**The pressure at which Al3Ga5As8 (Cm) reaches a target volume per atom**

The question here is which pressure gives Al3Ga5As8 (Cm) a volume per atom of 23.16 Å³, within 0.10 Å³. We calculate the volume per atom with GFN1-xTB, using tblite. For this question, the available settings are 0, 2, 4 and 8 GPa, and we cannot compute any values in between.

We begin with a run at 8 GPa, which gives 20.89 Å³.

The current value is too low, and pressure lowers the volume per atom. The next setting is therefore 2 GPa. It returns 22.41 Å³.

From a linear estimate based on the last two runs, we expect the target near -1.0 GPa. We run at 0 GPa, the closest available setting, and obtain 23.12 Å³.

The search stops here, with three runs in total, because this value matches 23.16 Å³ closely enough.

Here are all the runs described above, listed from first to last:

```
pressure (GPa),volume per atom (Å³)
8,20.89
2,22.41
0,23.12
```